Finding the biaxial strain in the (001) plane at which SiGe2C (P-4m2) reaches a target mean nearest-neighbour distance

Calculations with r2SCAN+rVV10 in VASP are used to determine the biaxial strain in the (001) plane at which the mean nearest-neighbour distance of SiGe2C (P-4m2) equals 2.1335 Å, within a tolerance of 0.0030 Å. Only the settings -3, -1.5, 0, +1.5 and +3 % can be used in the calculations.

We begin at 0 % and obtain 2.1495 Å. Because the current value is too high and stretching a crystal usually moves its atoms apart, the setting is moved accordingly. The run at -3 % gives 2.1178 Å. A linear estimate from the last two runs places the target near -1.5 %. We therefore run at -1.5 %, the closest setting available, and obtain 2.1335 Å. With this value the target of 2.1335 Å is met within the tolerance, and the search is finished.